LaNi2Si3 (P6/mmm): volume per atom against biaxial strain in the (0001) plane

We search for the biaxial strain in the (0001) plane that brings the volume per atom of LaNi2Si3 (P6/mmm) to 15.303 Å³. The tolerance is 0.020 Å³. All runs use PBEsol in GPAW. The runs are limited to 0, +0.8, +1.6 and +2.4 %.

The first run, at 0 %, gives 14.837 Å³. The value so far is too low. We know that stretching a crystal usually gives it more volume. This points to +0.8 % as the next setting. It gives 14.994 Å³.

A straight line through the two latest points suggests +2.37 %. Running at +2.4 %, as close as the settings allow, gives 15.303 Å³. The result lies within the tolerance. No further runs are needed.